# A search of crystals with the half-Heusler structure for a specified maximum zone-centre phonon frequency without LO shift

The task was to identify which of 14 crystals with the half-Heusler structure has a maximum zone-centre phonon frequency without LO shift of 377.6 cm⁻¹ within 20.0 cm⁻¹. The maximum zone-centre phonon frequency without LO shift was computed successively for individual candidates with PET-MAD-S 1.6 in UPET. Values of the volume per atom from earlier calculations are collected for all candidates in the following table.

\begin{tabular}{lr}
\hline
candidate & volume per atom (Å³) \\
\hline
ZrPtGe & 19.61 \\
TiNiSi & 14.12 \\
PdPtSi & 15.31 \\
InAgSn & 25.93 \\
BaHF & 20.09 \\
CaHgBi & 30.70 \\
MgHgSb & 26.13 \\
MgCuSb & 19.67 \\
HfNF & 11.29 \\
YInPd & 24.52 \\
LiZnN & 9.63 \\
LiMgBi & 22.61 \\
LiAlSn & 22.04 \\
MgAuSb & 22.71 \\
\hline
\end{tabular}

Earlier results establish a tendency within crystals with the half-Heusler structure: those with a larger volume per atom mostly have a lower maximum zone-centre phonon frequency without LO shift. The candidates were chosen with this in mind.

For LiAlSn, the first candidate, the calculation yields 282.1 cm⁻¹. The value lies below the target. The next candidate, ZrPtGe, has a smaller volume per atom of 19.61 Å³ and gives 203.4 cm⁻¹. Contrary to the rule of thumb, the result for ZrPtGe moved away from the target, indicating that the volume per atom is not the only factor. With the value below the target, the search moved to PdPtSi, a crystal with a smaller volume per atom (15.31 Å³), which gives 312.2 cm⁻¹. A straight line through the two most recent results meets the target at a volume per atom near 12.73 Å³. The nearest remaining candidate, TiNiSi with 14.12 Å³, gives 358.6 cm⁻¹. As this value matches the target within the tolerance, the search ends with this crystal, after four runs in total.